# Matching a desired transverse speed of sound within a set of crystals that contain manganese

The question here is which of 12 crystals that contain manganese has a transverse speed of sound of 3.41 km/s, within 0.06 km/s. The transverse speed of sound is calculated one candidate at a time with MACE-MPA-0 in MACE.

Previous calculations have established the mean nearest-neighbour distance of each candidate. These values are collected here.

```
candidate	structure	mean nearest-neighbour distance (Å)
Li3LaMn2	P6/mmm	2.76
Mn2GaCo4Si	R-3m	2.41
ScVMnCo	P4mm	2.54
VMn2Al	Pm-3m	2.50
RbMnF3	cubic perovskite	2.34
Mn3B	Cmcm	2.09
Mn2FeCo	Pmm2	2.44
MnFe2Ni9	P-3m1	2.50
MnCo2Pb	Heusler	2.66
MnAl2Re3	Amm2	2.57
Ti2MnAl2FePd2	P-4m2	2.61
MnCoNiPt	Pmmm	2.63
```

Earlier results for crystals that contain manganese show that those with a larger mean nearest-neighbour distance mostly have a lower transverse speed of sound. This guides the choice of the next candidate.

For MnAl2Re3, the first crystal calculated, the result is 2.87 km/s.

To bring the value up, we go to a smaller mean nearest-neighbour distance. The candidate Mn2GaCo4Si, at 2.41 Å, gives 3.54 km/s.

From a linear estimate through the last two results, the target lies near a mean nearest-neighbour distance of 2.44 Å. The closest remaining candidate is Mn2FeCo, at 2.44 Å, which gives 3.38 km/s.

Since this is within the tolerance of the target, no further crystals need to be examined.